# Determination of the biaxial strain in the (111) plane that yields a prescribed volume per atom in SrSi2 (P4_132)

The biaxial strain in the (111) plane at which the volume per atom of SrSi2 (P4_132) reaches 21.41 Å³, within 0.07 Å³, is sought here by calculations with PBEsol in GPAW 26.7.0. The settings considered here are restricted to -4.5, -3, -1.5 and 0 %.

A first calculation at 0 % gives 22.86 Å³.

It is known that stretching a crystal usually gives it more volume. With the current value too high, the calculation was therefore repeated at −3 %, which yielded 21.88 Å³.

A straight line through the last two runs reaches the target at about −4.4 %. The nearest available setting, −4.5 %, gives 21.43 Å³.

The result is therefore sufficiently close to the target of 21.41 Å³, and no further runs were needed.